Using PBE in ABINIT, we searched for the strain along [0001] under uniaxial stress at which the density of Ga5InAsP5 (P3m1) came to 4.31 g/cm³, within 0.01 g/cm³. Because runs were possible at -1, 0, +1 and +2 % only, the search was restricted to this set of settings.

At +1 %, the first calculation gave 4.28 g/cm³.
At this point the value was too low. From physics, stretching a crystal usually lowers its density. Following this, −1 % was run next and gave 4.34 g/cm³.
A straight line through the last two runs reached the target at about 0.0 %. The nearest available setting was 0 %, which gave 4.31 g/cm³.
Since this lay within the tolerance, no further runs were needed, and three runs had been made in total.